### Search over biaxial strain in its plane for a target minimum direct gap in MoSeS (single layer)

At which biaxial strain in its plane does the minimum direct gap of MoSeS (single layer) come to 1.48 eV, within 0.02 eV? This is determined by calculations with PBE+SOC in GPAW. All structures were first relaxed with PBEsol and then used as input. Calculations are restricted to the settings -2, -1, 0, +1 and +2 %.

A first run at 0 % gives a value of 1.58 eV. The result lies above the target. A second run at +2 % is made to find the direction and yields 1.37 eV. A straight line through the two latest points meets the target near +1.0 %, so +1 % is chosen. Result: 1.47 eV. The search ends here, since the result is close enough to the target. Total: three runs.